Task: find the biaxial strain in the (111) plane at which the mean nearest-neighbour distance of FeSi (P2_13) reaches 2.2771 Å, within 0.0010 Å. We answer this with PBE calculations in VASP. The available settings are -1, 0, +1 and +2 %. No other values can be used.

We start at −1 %. The result is 2.2694 Å. So far the result is too low. We use a known fact here: stretching a crystal usually moves its atoms apart. This points to 0 %, which gives 2.2772 Å. We are close enough to 2.2771 Å now, so we stop. In total we made two runs.